The aim is to find the pressure at which GaAgTe2 (I-42d) has a band gap of 0.350 eV, within 0.007 eV. Method: PBEsol in GPAW. The available settings are 0, 0.5, 1 and 2 GPa, and no others can be run.

At 0 GPa the result is 0.282 eV. Starting at the extreme setting left a value that is too low. Every remaining setting lies on one side. The next run uses 0.5 GPa and gives 0.317 eV. A straight line through the two latest runs points to about 0.97 GPa. The run at 1 GPa, closest to it, gives 0.351 eV. The result lies within the tolerance, so no further run is needed.